At which share of Nb replaced by Ta does the density of NbN (NiAs type) reach 14.54 g/cm³, within 0.40 g/cm³? To answer this I ran calculations with PBEsol in the unnamed code. As it stands, we can compute results at 0, 16.7, 50, 83.3 and 100 % and at no other settings.

The starting point was 0 %, where the result was 8.50 g/cm³. 16.7 % was tried next, because the first run, made at the end of the range of settings, gave a value that was too low and left candidates on one side only. It gave 9.67 g/cm³. Drawing a straight line through the last two results, one arrives at about 86 %. The closest setting available is 83.3 %, and it gave 14.34 g/cm³. The target is therefore reached at 83.3 %, where the value is 14.34 g/cm³. This required three runs.

All runs referred to so far appear in the table below, in the sequence in which they were performed.

```
share replaced (%)  density (g/cm³)
0                              8.50
16.7                           9.67
83.3                          14.34
```